# Screening crystals that contain silver for a target bulk modulus

Target: a bulk modulus of 90.83 GPa, within 4.00 GPa, among 12 crystals that contain silver. Each candidate is calculated separately with MACE-MPA-0 in MACE 0.3.16.

For each candidate, the formation energy from earlier calculations is as follows.

```
candidate	structure	formation energy (eV/atom)
Cu2Ag2SO	Cmm2	-0.23
Co10Ag3Pd	Pm	0.23
AgMo	Cmmm	0.50
NiAg9	P-6m2	0.08
MnIn2AgS4	I-42m	-0.46
AgHg4Pd4	I4/mmm	-0.09
Cd2AgCCl	P4/mmm	0.29
Ni3Ag3Sn2	P4mm	-0.03
Ga2Cu3Ag3	P-6m2	0.01
Co3Ag2Ru	P3m1	0.27
LaAg3Si2	P6/mmm	-0.12
Co7Ag2Sn3	P3m1	0.17
```

The choice leans on earlier results for crystals that contain silver, where a higher formation energy has mostly meant a higher bulk modulus.

LaAg3Si2 goes first and comes out at 83.35 GPa.

That's too low, so next is a crystal with a higher formation energy: AgHg4Pd4, at -0.09 eV/atom. It gives 89.79 GPa.

That matches the target of 90.83 GPa, and the search is done after two runs.